Using PBE+D3(BJ) as run in CP2K 2026.2, calculations are performed for SiGe5N8 (F-43m) at several values of the strain along [111] under uniaxial stress until its band gap lies within 0.020 eV of 1.773 eV. Before these calculations, the structures were relaxed with a different method, PBEsol. For this question, the available settings are 0, +1.5, +3 and +4.5 %. Runs at any setting in between cannot be made.

As a starting point, a run at 0 % yields 1.980 eV. With the first run at an extreme setting and its value too high, all remaining choices lay on one side. Of these, +1.5 % was taken next. Its result was 1.887 eV. By a linear estimate from the two most recent runs, the target lies at about +3.3 %. The calculation at the nearest available setting, +3 %, gives 1.775 eV. With this result the target of 1.773 eV is met within the tolerance, and the search ends.